**Finding the share of Ti replaced by Sb that gives TiO2 (Pnma) the wanted lattice parameter b**

This part concerns TiO2 (Pnma). Using PBEsol calculations in the unnamed code, I search for the share of Ti replaced by Sb at which its lattice parameter b is 2.965 Å, give or take 0.005 Å. Runs are possible only at 0, 6.25, 12.5 and 25 %, so the answer has to come from these settings.

My first calculation was at 25 %. The result is 3.036 Å. Since the first value, taken at one end of the available settings, was too high, the remaining candidates all lie on a single side. Next comes 6.25 %, and it gives 2.966 Å. With that, the target of 2.965 Å is met within the tolerance, after two runs in total.